In this protocol the strain along [11-20] under uniaxial stress is varied until the minimum direct gap of WTeSe (P6_3mc), calculated with TASK in GPAW, matches 1.642 eV within 0.009 eV. The geometries entering the calculations had been obtained earlier by relaxation with PBE+D3(BJ). Only the settings -1, 0, +1 and +2 % are admissible in the runs, which means that the search proceeds over these values alone.

The search opens with a run at 0 %, which gives 1.586 eV.

Since the value is too low and a single point cannot indicate which way to proceed, a second run at -1 % follows. It gives 1.645 eV. With this value inside the tolerance, the search is complete after two runs.